Search over biaxial strain in the (110) plane for a set density in Ba2ZrHfO6 (P4/mmm)

For Ba2ZrHfO6 (P4/mmm), the question is which biaxial strain in the (110) plane gives a density of 7.534 g/cm³, to within 0.010 g/cm³. It is answered with SCAN calculations in VASP. Runs can be performed only at -2.4, -1.6, -0.8 and 0 %.

At 0 %, the first result is 7.299 g/cm³. With the result too low and given that stretching a crystal usually lowers its density, the search moves to -1.6 %: 7.458 g/cm³. A linear estimate from the last two runs puts the target near -2.36 %. The closest setting available, -2.4 %, gives 7.539 g/cm³. That meets the target of 7.534 g/cm³ within the tolerance, and the search stops after three runs.